Here we search 9 crystals that contain zinc for one with a minimum direct gap of 1.019 eV, accepting a deviation of 0.070 eV. The calculations, made one candidate at a time, use B3PW91 in PySCF. All structures had been relaxed beforehand, using PBEsol.

For every candidate the mean atomic mass is already known, as listed in the following table.

| candidate | mean atomic mass (u) |
|---|---|
| Zn2TeSe (P3m1) | 84.3 |
| ZnCdSe2 (P3m1) | 83.9 |
| ZnTe (zinc blende) | 96.5 |
| ZnS (zinc blende) | 48.7 |
| HgZnTe2 (P3m1) | 130.3 |
| CdZnS2 (P3m1) | 60.5 |
| ZnCdTeSe (P3m1) | 96.1 |
| ZnTe (wurtzite) | 96.5 |
| ZnHgSe2 (P3m1) | 106.0 |

Earlier results for crystals that contain zinc show that those with a higher mean atomic mass mostly have a smaller minimum direct gap. We use this trend to guide our choice.

For the first run we choose ZnTe (zinc blende), and obtain 2.544 eV. The result lies above the target. We therefore turn to HgZnTe2, which has a higher mean atomic mass of 130.3 u, and obtain 1.000 eV. This crystal therefore meets the target of 1.019 eV, and the search is complete. It took two runs.